### Na2YAuCl6 (Fm-3m): density controlled by pressure

A series of PBE calculations with VASP 6.6.1 was used to identify the pressure at which the density of Na2YAuCl6 (Fm-3m) comes to 3.253 g/cm³, within 0.030 g/cm³. Calculations are available only at the following settings: 0, 2, 4 and 6 GPa.

We began at 0 GPa, which yields 3.005 g/cm³.

It is known that pressure raises the density. As the value so far was too low, the search moved to 4 GPa, where the result was 3.348 g/cm³.

Drawing a straight line through the two most recent runs gives an estimate of about 2.9 GPa. The nearest setting available is 2 GPa, which yields 3.194 g/cm³.

Neither 2 GPa nor 4 GPa, although adjacent and bracketing the target of 3.253 g/cm³, yields a result within the tolerance. The closest is obtained with 2 GPa, at 3.194 g/cm³. A linear estimate between the two results gives about 2.8 GPa for the point at which the target would be met.

The table below summarizes all runs described above, in chronological order.

```
pressure (GPa)  density (g/cm³)
0                         3.005
4                         3.348
2                         3.194
```